This section looks for the pressure that gives BeSe (zinc blende) a width of the top valence band of 3.51 eV, allowing a tolerance of 0.03 eV. The calculations were carried out with PBEsol in the unnamed plane-wave code. For this part of the report, the only settings that could be modelled were -2, -1, 0, 0.9, 2.1, 4.5, 9, 15, 22.5 and 30 GPa.

I started at 0.9 GPa, which gives 3.43 eV. As the value is too low and the right direction is not yet known, the next run was at 2.1 GPa. It gives 3.50 eV. Since this is within the tolerance, the search stopped at this point, having taken two runs.